### A search among crystals that contain bromine for a chosen band gap

Calculations in VASP with G0W0@PBE give the band gap of one candidate at a time. The search covers 14 crystals that contain bromine. The target is 2.5 eV, within 0.2 eV. All structures come from an earlier relaxation with PBEsol. Each candidate comes with a known mean atomic mass:

| candidate | structure | mean atomic mass (u) |
|---|---|---|
| Cs3I2Br | I4/mmm | 122.07 |
| K3BrCl2 | P-3m1 | 44.68 |
| Na3BrCl2 | P-3m1 | 36.63 |
| CsGeI2Br | Pmmm | 107.85 |
| LiBr | CsCl type | 43.42 |
| LiBr | rock salt | 43.42 |
| Na2BrCl | P4/mmm | 40.33 |
| NaBr | CsCl type | 51.45 |
| K2BrCl | P4/mmm | 48.39 |
| CaBrF | P4/nmm | 46.33 |
| Rb2IBrO6 | Cm | 47.37 |
| LiBr | wurtzite | 43.42 |
| Rb2SnBr2Cl4 | I4/mmm | 65.69 |
| Cs2PdBr6 | Fm-3m | 94.63 |

For crystals that contain bromine, earlier results help. When the mean atomic mass is higher, the band gap is mostly smaller. The choice follows this trend.

1. The first candidate is Rb2SnBr2Cl4. Its band gap comes out at 4.2 eV.
2. Too high. We move to a higher mean atomic mass and pick Cs2PdBr6 (94.63 u). The result is 2.4 eV.

That is close enough to 2.5 eV. The search ends after two runs.